To find the pressure at which the mean nearest-neighbour distance of MoSi2 (I4/mmm) comes to 2.5786 Å, give or take 0.0010 Å, I did a series of r2SCAN runs in GPAW 26.7.0. I have 0, 1.5, 3 and 6 GPa to choose from when setting up runs, and nothing in between.

The first run, at 3 GPa, gives 2.5818 Å. The result so far is too high. Since pressure usually brings the atoms closer together, I moved to 6 GPa, which gives 2.5744 Å. The search ends without a match. The target of 2.5786 Å lies between the results for 3 GPa and 6 GPa, which are neighbouring settings, but neither is within the tolerance. The closest is 3 GPa, with 2.5818 Å. A straight line between the two results reaches the target at about 4.3 GPa.